**Locating a target minimum direct gap within crystals that contain sulfur**

The question is which of 9 crystals that contain sulfur has a minimum direct gap equal to 0.43 eV to within 0.10 eV. Candidates are calculated one after another with PW91, using GPAW 26.7.0. Structural relaxation was performed separately, with PBE. The mean atomic mass of each candidate is already known and is listed below.

| candidate | mean atomic mass (u) |
|---|---|
| Zn2CdHg3S6 (P3m1) | 86.4 |
| MgZn2Hg3S6 (P3m1) | 79.1 |
| SnPb5Se2S4 (C2/m) | 120.1 |
| CdS (zinc blende) | 72.2 |
| CaAl2S4 (spinel) | 31.8 |
| HfAg2WS6 (R3) | 77.0 |
| AgBiS2 (R-3m) | 95.2 |
| Mg3SeS2 (P3m1) | 36.0 |
| Al2S3 (R-3) | 30.0 |

Selection rule, valid for crystals that contain sulfur: a higher mean atomic mass mostly indicates a smaller minimum direct gap, according to earlier results. For CaAl2S4, the first crystal calculated, the minimum direct gap comes out as 2.66 eV. Above target. Selecting a higher mean atomic mass: AgBiS2, mean atomic mass 95.2 u, result 1.19 eV. Since the value exceeds the target, the search moves to a higher mean atomic mass. SnPb5Se2S4, at 120.1 u, gives 0.25 eV. Outcome: no match. Expected range of mean atomic mass, derived from the results so far and the search rule: 95.2 u to 120.1 u. Untried candidates within this range: none. Closest computed value: 0.25 eV, for SnPb5Se2S4. Runs performed: three runs.